We looked for the strain along [111] under uniaxial stress at which the maximum zone-centre phonon frequency without LO shift of LiZnP (half-Heusler) comes to 394 cm⁻¹, allowing a tolerance of 1 cm⁻¹. Each run used PBEsol in GPAW. Bear in mind that we can only look at -2.25, -1.5, -0.75 and 0 %, since those are the settings for which runs can be done here.

The search begins at 0 %, which gives 385 cm⁻¹.
The first run sat at one end of the available settings and its value came out too low. That leaves only the settings on one side, so the next run uses -1.5 %, which gives 396 cm⁻¹.
With the target bracketed by -1.5 % and 0 %, the next setting is -0.75 %, between them. The result is 391 cm⁻¹.
Neither -1.5 % nor -0.75 % gives a result within the tolerance, although these two neighbours enclose the target of 394 cm⁻¹. A straight line between their results reaches the target near -1.20 %. The best available setting is -1.5 %, which gives 396 cm⁻¹.